I looked for the strain along [010] under uniaxial stress at which the mean nearest-neighbour distance of Al3As2P (Imm2) comes to 2.407 Å, within 0.001 Å, using PET-OMAD-S in UPET 0.3.1. Runs are possible only at -2, -1, 0, +1 and +2 %.

The first run, at +1 %, gives 2.403 Å. The value so far is too low. Since stretching a crystal usually moves its atoms apart, the next run was +2 %, which gave 2.407 Å. That is close enough to 2.407 Å, so no further runs are needed.